Screening crystals that contain gold by Debye temperature

Using PBEsol in the unnamed code, I calculated the Debye temperature for one candidate at a time, to find which of 10 crystals that contain gold reaches 185 K within 4 K.

The mean atomic mass is already known for every candidate and is listed below:

```
candidate,mean atomic mass (u)
Ti3Au (Cu3Au type),85.1
In2Au (CdI2 type),142.2
ZrAu7Pt (Imm2),185.0
Ga2Au (CdI2 type),112.1
ScAlAu (P6_3mc),89.6
InCuAu2 (I4/mmm),143.1
ZnAu2GeTe4 (I-4),130.3
AgAu3 (Cu3Au type),174.7
AuPd (P4/mmm),151.7
InCuAu2 (P3m1),143.1
```

The search was guided by a trend seen in earlier results for crystals that contain gold, namely that a higher mean atomic mass mostly comes with a lower Debye temperature.

Starting with In2Au, I obtained a Debye temperature of 138 K. That is too low, so I took a crystal with a lower mean atomic mass next: Ga2Au, with a mean atomic mass of 112.1 u. It gave 203 K. The last two results, taken on a straight line, point to a mean atomic mass of about 120.4 u. With 130.3 u, ZnAu2GeTe4 comes nearest of the remaining candidates, and its result was 172 K. I regret that the search ended without finding a crystal that meets the requirement. By the rule that guided it and by the results obtained, the mean atomic mass of the wanted crystal should fall between 112.1 u and 130.3 u. No untried candidate lies in that interval. Of all the crystals computed, ZnAu2GeTe4 came closest, with 172 K.